Calculations with HSE06 in VASP were made to find at which share of Cd replaced by Hg the density of CdSe (wurtzite) would come to 7.0 g/cm³, with a tolerance of 0.1 g/cm³. No settings other than 0, 16.7, 66.7 and 83.3 % could be used for the runs.

A first run was made at 83.3 %. It gave 7.5 g/cm³. The first run used the extreme setting at one end of the available range, and its value was already too high. Only settings on one side of it could therefore bring the value down, and the next run used 16.7 %, which gave 5.9 g/cm³. The last two runs, joined by a straight line, pointed to about 62 %. The next run was therefore made at 66.7 %, the nearest setting available, and gave 7.1 g/cm³. With this value inside the tolerance, the search was complete after three runs.